### MgTe (wurtzite): finding the pressure that gives the wanted volume per atom

For MgTe (wurtzite), at which pressure does the volume per atom come to 32.411 Å³ within 0.100 Å³? This is settled by PBEsol calculations in Quantum ESPRESSO. Runs can only be done at 0, 1, 2, 3 and 4 GPa. Nothing in between is available.

A first calculation at 0 GPa comes out at 33.327 Å³. Current result too high. Physically, pressure lowers the volume per atom. That points towards 1 GPa, which returns 32.468 Å³. That is near enough to 32.411 Å³. Search finished after two runs.